For SiO2 (P6_222), we search for the strain along [1-100] under uniaxial stress that gives a mean nearest-neighbour distance of 1.5909 Å within 0.0005 Å, calculating each setting with Vashishta in LAMMPS. Keep in mind that calculations are available only at -3.6, -2.4, -1.2 and 0 %, so the answer has to be one of these settings.

Starting at 0 %, we find 1.5950 Å.

So far the result is too high. Recall that stretching a crystal usually moves its atoms apart. Following that, we try -2.4 % next and obtain 1.5881 Å.

From the last two runs, a linear estimate gives roughly -1.4 %. The closest available choice is -1.2 %, where we find 1.5912 Å.

That is close enough to the target of 1.5909 Å, and the search ends after three runs.